### Finding the share of Si replaced by Ge that gives Si (diamond) a wanted volume per atom

For Si (diamond), we look for the share of Si replaced by Ge that brings the volume per atom to 21.5 Å³, within 0.1 Å³. Each setting is calculated with r2SCAN, using GPAW. The calculations are limited to 0, 12.5, 50, 87.5 and 100 %, and no other settings are possible.

A first calculation at 12.5 % gives 20.5 Å³. That is lower than wanted, but from one run the direction is unclear. A run at 87.5 % gives 22.5 Å³. Drawing a straight line through the last two points puts the target near 50 %. We run at 50 %, the closest setting, and get 21.5 Å³. Since this lies within the tolerance, the setting is accepted and the search ends.